Using VASP with LAK, I determine at which thickness of a film with (11-20) faces the electron affinity of MgO (P6_3/mmc) is 2.03 eV, to within 0.01 eV. The crystal structures were relaxed beforehand with PBEsol. The protocol allows runs at 5.2, 7, 8.7 and 10.5 Å and at no other settings.

I begin with a run at 8.7 Å and obtain 2.08 eV. This is too high. With only one run, I cannot tell which way to go, so I try 7 Å next. It gives 2.15 eV. I reverse the direction and run at 10.5 Å. It yields 2.03 eV. This is close enough to 2.03 eV, so no further run is needed.

The table below lists all runs described above, in the order in which I made them.

| thickness (Å) | electron affinity (eV) |
|---|---|
| 8.7 | 2.08 |
| 7 | 2.15 |
| 10.5 | 2.03 |